This search looks for the strain along [111] under uniaxial stress at which the minimum direct gap of AlAs (zinc blende) equals 1.753 eV, to within 0.010 eV. All runs are done with PBEsol in Elk. The search is limited to the settings 0, +0.75, +1.5 and +2.25 %, since runs are possible there and nowhere else.

At 0 %, the first value is 1.888 eV.

An end setting was tried first, and the value it gave lies above the target. The remaining candidates are therefore all on one side. +1.5 % is next and yields 1.756 eV. That meets the target within the tolerance, so the search finishes with two runs.